Among 17 crystals that contain zirconium, one is sought whose elastic constant C12 equals 97 GPa to within 4 GPa. Candidates are calculated in turn with PET-OMat-S+D3(BJ), using UPET.

Listed below is the volume per atom of each candidate, as found in earlier calculations.

| candidate | structure | volume per atom (Å³) |
|---|---|---|
| ZrSO | P2_13 | 15.40 |
| Li2ZrSO6 | R3 | 9.20 |
| ZrSe2 | CdI2 type | 24.38 |
| ZrMo2O8 | P-3m1 | 16.60 |
| Zr3Si3N8 | P-6 | 13.46 |
| ZrSn4S10 | P-3m1 | 22.45 |
| ZrC | zinc blende | 16.13 |
| ZrZnI6 | R3 | 36.44 |
| ZrSeS | P-3m1 | 23.08 |
| ZrSiC2 | P3m1 | 13.18 |
| ZrPCl | P3m1 | 22.73 |
| ZrPtGe | half-Heusler | 19.34 |
| ZrVSnS6 | P3m1 | 20.38 |
| ZrSiC2 | P6_3mc | 13.24 |
| ZrHfSn3Se5S5 | P3m1 | 23.81 |
| Zr2SeS3 | P3m1 | 22.49 |
| Li2ZrSeO6 | R3 | 9.98 |

The selection is guided by a trend found earlier for crystals that contain zirconium: those with a larger volume per atom tend to have a lower elastic constant C12. The first candidate is ZrSe2, for which the elastic constant C12 comes out as 24 GPa. This is too low, so a crystal with a smaller volume per atom is taken next: ZrSiC2 (P3m1), whose volume per atom is 13.18 Å³. It gives 97 GPa. Its value lies within the tolerance, and this crystal is accordingly the one that was sought. The search required two runs.